Which of these 10 crystals of space group P3m1 has a longitudinal speed of sound of 3.33 km/s, within 0.10 km/s? We calculate the longitudinal speed of sound one candidate at a time with SevenNet-l3i5 in SevenNet 0.13.0. Earlier calculations provide the volume per atom for every candidate, listed in the following table.

| candidate | volume per atom (Å³) |
|---|---|
| Si2GeSn3 | 28.292 |
| TiTa2V5C4 | 12.080 |
| Al5Ni2Cu2Pt | 14.418 |
| TiTaN2 | 12.682 |
| ScGaN2 | 13.212 |
| Hf3CrMo2N6 | 10.828 |
| CsRbGeF6 | 18.896 |
| TiGeC2 | 12.782 |
| LaGd2YO6 | 14.877 |
| AlGa2Sb2As | 27.838 |

Earlier results for crystals of space group P3m1 show that those with a larger volume per atom mostly have a lower longitudinal speed of sound. We use this to choose the next candidate. We start with Hf3CrMo2N6: 5.83 km/s. Above the target, so a larger volume per atom is next: LaGd2YO6 with 14.877 Å³. Result: 4.92 km/s. That is too high, so the next pick has a larger volume per atom: CsRbGeF6, at 18.896 Å³. It gives 2.41 km/s. So here is where the search ends. Going by the results so far and the rule we searched with, the crystal we want should have a volume per atom between 14.877 Å³ and 18.896 Å³. None of the untried candidates falls in that window. The closest we got was CsRbGeF6, at 2.41 km/s.